The task is to find the pressure at which the volume per atom of TaVSe5 (I4mm) reaches 36.27 Å³, within 0.60 Å³. We answer this with PBE calculations in GPAW 26.7.0. The workflow can run calculations only at 0, 1.5, 3 and 6 GPa.

The search begins with a run at 0 GPa, which gives 37.86 Å³.

The current value is too high. Since pressure lowers the volume per atom, the next setting has to lie on the side that corrects this, which is 3 GPa. It gives 34.92 Å³.

A straight line through the last two runs reaches the target at about 1.6 GPa. The nearest setting available is 1.5 GPa, which gives 36.32 Å³.

With 36.32 Å³ at 1.5 GPa, the target is met, after three runs.